Among 11 crystals that contain aluminium, the aim was a formation energy of −0.8784 eV/atom to within 0.0300 eV/atom. Each candidate was calculated in turn with PET-MAD-S 1.6 in UPET. From earlier calculations, the candidates had the following values of mean nearest-neighbour distance:

| candidate | mean nearest-neighbour distance (Å) |
|---|---|
| Al3SbAsP (P3m1) | 2.46 |
| Al4SbAsP2 (Amm2) | 2.44 |
| Al8Si2GeC3 (Cm) | 2.15 |
| Al5Ga2As5P2 (R3m) | 2.42 |
| Al3GaIn2P6 (Cm) | 2.40 |
| Al3SbN2 (P3m1) | 2.03 |
| AlIn3Sb2P2 (Cm) | 2.54 |
| Al3In3Sb5N (P3m1) | 2.58 |
| AlGa3Sb2P2 (Amm2) | 2.47 |
| Al3AsP2 (Imm2) | 2.38 |
| Al8Sb3AsP4 (R3m) | 2.44 |

Among crystals that contain aluminium, earlier results had shown that the formation energy was mostly higher where the mean nearest-neighbour distance was larger. We used this to pick candidates.

We started with Al3GaIn2P6, which gave −0.5564 eV/atom.

The value exceeded the target, so we moved to a smaller mean nearest-neighbour distance and took Al8Si2GeC3 (2.15 Å), which gave 0.0954 eV/atom.

For Al8Si2GeC3, the value went the wrong way, which showed that the mean nearest-neighbour distance was not the only factor. We carried on. To bring the value down, we picked Al3SbN2, with a smaller mean nearest-neighbour distance of 2.03 Å, and obtained −0.8583 eV/atom.

It met the target of −0.8784 eV/atom, so no further crystals were examined.